### Finding the share of Ge replaced by Si at which Ge2N2O (Cmc2_1) attains a chosen formation energy

I sought the share of Ge replaced by Si at which the formation energy of Ge2N2O (Cmc2_1) reaches −1.27 eV/atom within 0.04 eV/atom, using PBE calculations in GPAW 26.7.0. Calculations can be carried out only at the following settings: 25, 50, 75 and 100 %.

My first run used 100 % and gave a value of −1.54 eV/atom. My first run, at an end of the range of settings, fell short of the target. With every remaining setting on one side of it, I continued with 50 % and obtained −1.01 eV/atom. The last two runs, joined by a straight line, point to about 75 %. At 75 %, the closest available setting, I obtained −1.27 eV/atom. With this value inside the tolerance, I stopped the search after three runs in total.